Calculations with LDA in SIESTA 5.4.2 are used to find the pressure at which the lattice parameter c of MgScSe2I (I-4m2) equals 15.7579 Å to within 0.0010 Å. Calculations are restricted to the settings 0, 1.5, 3, 4.5 and 6 GPa.

At 0 GPa, the first calculation yields 15.7838 Å.

The result so far is too high, and pressure usually shortens the lattice parameters. On that basis the search continues with 3 GPa, which returns 15.7599 Å.

The last step went the right way but not far enough. The next run, at 6 GPa, gives 15.7436 Å.

The target lies between the results at 3 GPa and 6 GPa. The next run, at 4.5 GPa, gives 15.7544 Å.

Neither 3 GPa nor 4.5 GPa gives a result within tolerance, although the target of 15.7579 Å lies between them and no setting exists in between. The better of the two is 3 GPa, at 15.7599 Å. A linear estimate places the target at approximately 3.5 GPa.